The aim is to find which of 11 crystals that contain zinc has an elastic constant C13 of 121.66 GPa, within 5.00 GPa. The elastic constant C13 is calculated with SevenNet-l3i5+D3(BJ) in SevenNet 0.13.0, one candidate at a time.

Values of the formation energy for the candidates are known from earlier calculations and are collected below.

```
candidate    structure  formation energy (eV/atom)
ScZn3GaO6          R3m                       −1.94
ZnCd3Te2Se2       P3m1                       −0.45
HfZn2SiO6           R3                       −2.41
ZnGaTlO4           R3m                       −1.36
HfZn2GeO6           R3                       −2.13
HfZn2SnO6           R3                       −2.15
ZnSnO2            P4mm                       −1.17
Zn2Al2Se5        P-3m1                       −0.66
Zn4CdTe5           R3m                       −0.39
ZnInTlO4           R3m                       −1.22
HfZn2PbO6           R3                       −1.88
```

The choice is guided by earlier results for crystals that contain zinc, in which a higher formation energy was mostly accompanied by a lower elastic constant C13.

The calculation for Zn4CdTe5, the first candidate, gives 31.09 GPa.

Since the result is below the target, a crystal with a lower formation energy is chosen next. This is HfZn2PbO6, whose formation energy is −1.88 eV/atom, and its result is 106.51 GPa.

Drawing a straight line through the two most recent results points to a formation energy near −2.18 eV/atom. Among the crystals left, HfZn2SnO6, at −2.15 eV/atom, is nearest, and its result is 118.19 GPa.

This crystal meets the target of 121.66 GPa within the tolerance, and the search ends after three runs.